This section determines the biaxial strain in the (010) plane that brings the minimum direct gap of WO3 (Cmcm) to 1.06 eV within 0.01 eV. The calculations use vdW-DF-cx in SIESTA. We can run the calculation only at 0, +0.8, +1.6 and +2.4 %.

The search opens with a run at 0 %. It yields 1.21 eV. With the first run at the outermost setting and its value too high, all remaining settings lie on a single side. The calculation therefore continues with +0.8 %, which yields 1.13 eV.

From a linear estimate through the last two points, the target lies at about +1.50 %. At +1.6 %, the closest available setting, the calculation gives 1.06 eV. This meets the target 1.06 eV within the tolerance and ends the search after three runs.